# Which biaxial strain in the (0001) plane gives ZnS (wurtzite) the wanted density

To find the biaxial strain in the (0001) plane that gives ZnS (wurtzite) a density of 4.099 g/cm³ within 0.007 g/cm³, I ran WC calculations in SIESTA. Settings other than -2.4, -1.6, -0.8 and 0 % cannot be run.

The first setting is -2.4 %. The result is 4.236 g/cm³.

The value so far is too high. Since stretching a crystal usually lowers its density, the next run was -0.8 %, which gave 4.143 g/cm³.

The linear estimate from the last two runs is about -0.04 %. The closest setting available is 0 %, giving 4.097 g/cm³.

The result is within the tolerance. The search is finished after three runs.